This search seeks the biaxial strain in the (0001) plane for which Mg2Zn3S5 (R3m) has an in-plane stress of -1.7 GPa, with a tolerance of 0.4 GPa. Each run is a PBEsol calculation performed in VASP 6.6.1. Within this study, a crystal can be evaluated at -3, -1.5, +1.5 and +3 % only.

Starting at +1.5 %, one obtains 1.9 GPa.
So far the value is too high. It is known that more stretching needs more tensile stress. The search therefore moves to -3 %, and the result is -4.2 GPa.
A linear estimate from the two latest runs gives approximately -1.2 %. The nearest available setting is -1.5 %, where the result is -2.0 GPa.
With this result inside the tolerance, the search is complete after three runs.